## Finding the share of Mo replaced by Ta that gives MoN (WC type) the density of states near the Fermi level we want

To find the share of Mo replaced by Ta at which the density of states near the Fermi level of MoN (WC type) comes to 0.492 states/eV per atom (within 0.020 states/eV per atom), I did a series of r2SCAN calculations with GPAW 26.7.0. Keep in mind that the calculations can only be done at 0, 33.3, 66.7 and 100 %.

The first run, at 66.7 %, gave 0.333 states/eV per atom. Since the value was too low and a single run gives no direction, I tried 33.3 % next and got 0.493 states/eV per atom. Since that falls inside the tolerance, no further runs were needed. In total it took two runs. An interpolation between the runs places exactly 0.492 states/eV per atom at about 33.5 %.